Setting the volume per atom of Si2GeSn3N8 (Pm) by biaxial strain in the (001) plane

This memo tracks a search on Si2GeSn3N8 (Pm). The biaxial strain in the (001) plane is varied until the volume per atom is 12.81 Å³ within 0.03 Å³. All runs use PBEsol in VASP. The run grid is fixed at -3.6, -2.4, -1.2 and 0 %. Points between these settings cannot be run.

At 0 %, the first calculation gives 13.19 Å³.
Current result: too high. From physics, stretching a crystal usually gives it more volume. So the search moves to -2.4 %. Result: 12.83 Å³.
This falls within the tolerance, and the search is done.